## Finding the strain along [001] under uniaxial stress that gives InN (rock salt) a chosen volume per atom

We look for the strain along [001] under uniaxial stress at which InN (rock salt) has a volume per atom of 12.137 Å³. A result within 0.007 Å³ of this counts as a match. All runs use LDA in GPAW. It helps to know from the start that runs are possible only at -0.75, 0, +0.75 and +1.5 % and at no setting in between.

We begin at +1.5 %. This first run gives 12.233 Å³. The value so far is too high. We know that stretching a crystal usually gives it more volume, so the next setting should lie on the side this points to. We try 0 %, which gives 12.158 Å³. A linear estimate from the last two runs puts the target at about −0.42 %. The nearest setting we can use is −0.75 %, which gives 12.124 Å³. The search ends without a matching setting. The target of 12.137 Å³ lies between the results for −0.75 % and 0 %, which are neighbouring settings, but neither result is within the tolerance. The closer of the two is −0.75 %, with 12.124 Å³. A straight line between the two results would reach the target at about −0.46 %.